This entry determines, by PBEsol calculations in ABINIT, the strain along [001] under uniaxial stress at which Sr2ZrSnO6 (I4/m) attains a density of 5.911 g/cm³ within 0.004 g/cm³. Only the settings -1.6, -0.8, 0, +0.8 and +1.6 % are open to calculation.

The run at -0.8 % comes first and gives 5.951 g/cm³.
The value so far is too high. Since stretching a crystal usually lowers its density, I move to 0 %, which gives 5.931 g/cm³.
A straight line through the last two runs reaches the target at about +0.80 %. The nearest setting available is +0.8 %, which gives 5.910 g/cm³.
With this value inside the tolerance, the search is complete after three runs.